### Crystals of space group Immm: finding a match for a target formation energy

We're looking among 11 crystals of space group Immm for one with a formation energy of -0.5553 eV/atom, to within 0.0600 eV/atom. We work through them one by one, using PBE in SIESTA.

Here is the volume per atom of each candidate, from earlier calculations:

```
candidate   volume per atom (Å³)
YGa2N3                      11.7
Pt2Ir                       15.2
YAl2N3                      10.9
Ni2Ru3Si10                  14.6
TiV3O8                      10.2
YIn2N3                      13.9
Hf2Nb3CN4                   11.4
Y2InN3                      14.4
Zr3CN2                      12.5
GeSn3O8                     12.2
ScAl6Cu6                    14.3
```

So to pick the next candidate, we lean on what earlier results show for crystals of space group Immm: those with a larger volume per atom mostly have a higher formation energy.

We begin with YAl2N3 and get a formation energy of -1.3200 eV/atom.

This is too low. A crystal with a larger volume per atom is next. This is Zr3CN2, with a volume per atom of 12.5 Å³. It gives -1.6796 eV/atom.

So Zr3CN2 took us further from the target, even though volume per atom said otherwise. Volume per atom is only a rough guide, and the search continues. Since the result is below the target, we pick Pt2Ir with its larger volume per atom of 15.2 Å³. That gives 0.0931 eV/atom.

Fitting a straight line through the last two results, we'd want a volume per atom of roughly 14.2 Å³. ScAl6Cu6 comes closest among the rest at 14.3 Å³. It gives -0.3339 eV/atom.

A linear estimate from the last two runs points to a volume per atom of around 13.8 Å³. So next is YIn2N3, at 13.9 Å³, and the result is -0.5512 eV/atom.

That's within the tolerance of the target, so we have found our crystal.